At which biaxial strain in the (0001) plane does the mean nearest-neighbour distance of ZnBeTeSe (P3m1) come to 2.3600 Å within 0.0010 Å? This was determined from a series of PET-OMat-S calculations performed with UPET 0.3.1. Runs are available at -1.5, -0.75, 0, +0.75 and +1.5 % and at no other settings.

Starting at +1.5 %, we obtain 2.3722 Å. The current value is too high. As stretching a crystal usually moves its atoms apart, the appropriate next setting is +0.75 %, and this yields 2.3658 Å. The last two values, joined by a straight line, point to about +0.07 %. Since 0 % is the closest available setting, it was used next and gives 2.3594 Å. This meets the target within the tolerance, and the search is therefore complete.